The density across crystals that contain nitrogen: finding a match

Here the question is which crystal among 14 crystals that contain nitrogen reaches a density of 6.30 g/cm³, within 0.20 g/cm³. We calculate the density candidate by candidate with PBE in the unnamed code.

The mean atomic mass of every candidate is known in advance and is given in the following table.

| candidate | structure | mean atomic mass (u) |
|---|---|---|
| ZrTiN2 | P4/nmm | 41.78 |
| V3In3N8 | P-6 | 43.52 |
| ScInN2 | P3m1 | 46.95 |
| Zr2Hf2NbVN6 | P3m1 | 63.94 |
| ScBN2 | P3m1 | 20.95 |
| YSc2GaN4 | I4/mmm | 38.07 |
| BN | wurtzite | 12.41 |
| YAl2GaN4 | I4/mmm | 33.58 |
| Ti4NbN5 | R-3m | 35.44 |
| AlGaAsN | P3m1 | 46.41 |
| Ni8CN | Fm-3m | 49.56 |
| Y3In2N5 | R-3m | 56.64 |
| HfNb5N6 | C2/m | 60.59 |
| GaInN2 | Pna2_1 | 53.14 |

Since earlier results for crystals that contain nitrogen show that those with a higher mean atomic mass mostly have a higher density, we let the mean atomic mass guide our choice.

The first candidate is BN, and the calculation gives 3.45 g/cm³.

Too low. A crystal with a higher mean atomic mass should bring us closer, so we try YAl2GaN4 with 33.58 u, which gives 5.16 g/cm³.

From the last two results, a linear estimate gives a mean atomic mass of roughly 47.69 u. Among the candidates left, ScInN2 is nearest with 46.95 u. The result is 5.11 g/cm³.

The rule of thumb fails for ScInN2, whose result lies further from the target than before. The mean atomic mass alone does not settle the matter, and we carry on. Because the value is below the target, we look for a higher mean atomic mass and take Y3In2N5 (56.64 u). Its result is 6.71 g/cm³.

A straight line through the last two results puts the target at a mean atomic mass of about 54.16 u. Nearest remaining: GaInN2 (53.14 u), which gives 6.42 g/cm³.

The search among the crystals is complete, since this one meets the target of 6.30 g/cm³.